**Setting the volume per atom of Cd4TeSe2S (Pmm2) by varying the share of Cd replaced by Zn**

Sought: the share of Cd replaced by Zn that brings the volume per atom of Cd4TeSe2S (Pmm2) to 24.807 Å³, within 0.300 Å³. Each run uses r2SCAN in VASP. The choice is limited to 0, 25, 50, 75 and 100 %, since calculations are possible at these settings and at no others.

A first run at 25 % yields 27.743 Å³. Since the result is too high and a single run says nothing about direction, 75 % is tried next. The result is 24.734 Å³. The target is met at 75 %, with 24.734 Å³. That took two runs. Between the runs, interpolation puts exactly 24.807 Å³ at about 73.8 %.